Finding the biaxial strain in the (0001) plane that gives Al3Sb2N (P3m1) a wanted volume per atom

Here we search for the biaxial strain in the (0001) plane that gives Al3Sb2N (P3m1) a volume per atom of 22.5 Å³, within 0.1 Å³, using PBE in GPAW. Only the settings -3.6, -2.4, -1.2 and 0 % are available for runs.

The search begins at 0 %, which gives 22.9 Å³. The value is too high. Since stretching a crystal usually gives it more volume, the next setting to try is −1.2 %, which gives 22.5 Å³. This meets the target within the tolerance, and the search ends.